For KIO3 (R3m), the biaxial strain in the (10-10) plane is varied until the density comes to 4.12 g/cm³ within 0.01 g/cm³. Runs use GPAW 26.7.0 with PBEsol. The available settings are -0.8, 0, +0.8 and +1.6 %. Runs at other settings are not possible.

Run 1 at 0 %: 4.16 g/cm³. So far the value is too high. Given that stretching a crystal usually lowers its density, +1.6 % is run next and produces 4.07 g/cm³. From a straight line through the last two results, the target lies near +0.71 %. At +0.8 %, the closest available setting, the result is 4.11 g/cm³. This is within the tolerance, so the search ends.

The following table gives every run in order of execution.

```
strain (%)  density (g/cm³)
0                      4.16
1.6                    4.07
0.8                    4.11
```